A mean nearest-neighbour distance of 1.9145 Å, within 0.0008 Å, was sought for NbFeO4 (P2/c) by varying the biaxial strain in the (001) plane. All runs were performed with PBEsol in VASP 6.6.1. No settings other than -2, -1, 0, +1 and +2 % can be used in the calculations.

Initially, a value of 1.9118 Å was obtained at 0 %. The result up to this point was too low. This, together with the fact that stretching a crystal usually moves its atoms apart, led to +2 % being calculated next, and 1.9197 Å was obtained. By a linear estimate, the target is reached at about +0.7 %. The run at the nearest setting, +1 %, yielded 1.9160 Å. Between 0 % and +1 %, two neighbouring settings, the target of 1.9145 Å is passed, but neither result lies within the tolerance. The nearer one belongs to +1 % and amounts to 1.9160 Å. On a straight line between the two, the target would be reached at about +0.6 %.

The table below gives every run in the sequence in which it was carried out.

<table>
<tr><th>strain (%)</th><th>mean nearest-neighbour distance (Å)</th></tr>
<tr><td>0</td><td>1.9118</td></tr>
<tr><td>2</td><td>1.9197</td></tr>
<tr><td>1</td><td>1.9160</td></tr>
</table>